# Finding the right biaxial strain in the (100) plane for a chosen volume per atom in YC2 (I4/mmm)

The goal is a volume per atom of 14.032 Å³ for YC2 (I4/mmm), give or take 0.030 Å³. The question is what biaxial strain in the (100) plane gets there. We use PBE calculations in GPAW 26.7.0 to find out. Runs were possible at a fixed set of settings only. These were 0, +1, +2 and +3 %.

A first calculation at +3 % gives 14.447 Å³. The current value is too high. Here the physics helps, since stretching a crystal usually gives it more volume. The next setting is therefore +2 %. It gives 14.245 Å³. Draw a straight line through the last two points. It reaches the target near +0.9 %. At +1 %, the nearest option, the result is 14.043 Å³. That is within the tolerance, and the search ends.